Finding the strain along [0001] under uniaxial stress that gives ScAl3C3 (P6_3/mmc) the wanted uniaxial stress

For ScAl3C3 (P6_3/mmc), the uniaxial stress should come to 2.66 GPa, within 0.30 GPa, and the task is to find the strain along [0001] under uniaxial stress that does this. Calculations are made with PBEsol in GPAW 26.7.0. Runs are possible only at the following settings: -1, -0.5, +0.5 and +1 %.

Starting at -0.5 %, the calculation gives -1.42 GPa.

So far the result is too low. It is known that more stretching needs more tensile stress. That points to +0.5 % as the next setting, and it gives 1.46 GPa.

Linearly, the last two runs point to about +0.92 %. The run at +1 %, as close as the settings allow, gives 2.87 GPa.

The result is within the tolerance, so no further runs are needed. The search took three runs in total.